# Searching crystals that contain niobium for a wanted density of states near the Fermi level

I am looking for a crystal among 9 crystals that contain niobium whose density of states near the Fermi level is 0.42 states/eV per atom, within 0.02 states/eV per atom. Each candidate is calculated in turn with PBE in GPAW.

Earlier calculations provide the volume per atom for all candidates, listed here.

| candidate | structure | volume per atom (Å³) |
|---|---|---|
| TiNbSi2 | Immm | 15.320 |
| TaNbSi2 | P4/mmm | 17.081 |
| Nb2CrSi6 | C222 | 13.907 |
| Nb3Ir | Pm-3n | 17.134 |
| TaNbC2 | R-3m | 11.219 |
| Ta2Nb2TeC2S | Pmm2 | 14.935 |
| HfTaNbC3 | P3m1 | 11.644 |
| TaNbAl6 | C2/m | 15.994 |
| TaNb3N4 | P-6m2 | 10.674 |

Among crystals that contain niobium, the volume per atom and the density of states near the Fermi level have mostly risen together in earlier results: where the volume per atom is larger, the density of states near the Fermi level is usually higher. The search uses this as a guide.

1. I start with Nb3Ir, which gives 0.66 states/eV per atom.
2. That is too high, so the next candidate should have a smaller volume per atom: Nb2CrSi6, with 13.907 Å³. It gives 0.42 states/eV per atom.

The search is complete after two runs, since this crystal is the one that was looked for.